To find a crystal among 9 crystals of four elements with an elastic constant C13 of 48 GPa (within 3 GPa), candidates were calculated one after another at the PET-MAD-S 1.6 level using UPET.

The following table collects the mean nearest-neighbour distances of the candidates, which are known from earlier calculations.

```
candidate	mean nearest-neighbour distance (Å)
NaAsTeSe (R3m)	2.85
Zn3Cd2SeS4 (R3m)	2.41
Ti4Ge2SnC3 (P3m1)	2.13
SnPbSeS (P3m1)	2.84
Y2ScInN4 (I-4m2)	2.31
LuCuHgAs2 (P3m1)	2.61
Mg3Pb5SeS7 (R3m)	2.84
Al2W4CN (P-3m1)	2.31
Zn2Cd3HgS6 (P3m1)	2.44
```

The choice among the candidates is guided by earlier results for crystals of four elements, in which a larger mean nearest-neighbour distance mostly came with a lower elastic constant C13.

1. The first candidate is Al2W4CN, with a calculated elastic constant C13 of 141 GPa.
2. The value lies above the target, and the next candidate, NaAsTeSe, has a larger mean nearest-neighbour distance of 2.85 Å. It yields 22 GPa.
3. With the result below the target, we turned to LuCuHgAs2, whose mean nearest-neighbour distance of 2.61 Å is smaller, and found 46 GPa.

This matches the target of 48 GPa within the tolerance, so this crystal is the one in question.